This section describes a search for the biaxial strain in the (001) plane that brings the strain normal to the plane of Ge4Se5S3 (C2) to −0.234 %, within a tolerance of 0.050 %. All runs used PBE in GPAW. The setting can take only the values -2, -1, +1 and +2 %, and no other values were available for the calculations.

We started at −2 %, which gives 0.537 %.

At this point the value is too high. It is known that a crystal that is stretched in a plane usually gets thinner across it. Following this, we chose +1 %, which gives −0.241 %.

This is within the tolerance of the target, and the search ends here.

If one interpolates between the runs, −0.234 % is reached exactly at roughly +0.97 %.